The task is to find the biaxial strain in the (001) plane at which ZrHf2TiO8 (Pm) has a volume per atom of 10.778 Å³, to within 0.030 Å³. The answer is sought through PBEsol calculations in Quantum ESPRESSO. The available runs are limited to the settings -3, -1.5, 0, +1.5 and +3 %.

The search begins at 0 %, which gives 11.085 Å³.

The last value was too high, and stretching a crystal usually gives it more volume. Accordingly, -3 % is tried next and yields 10.789 Å³. This falls within the tolerance of the target, so the search ends.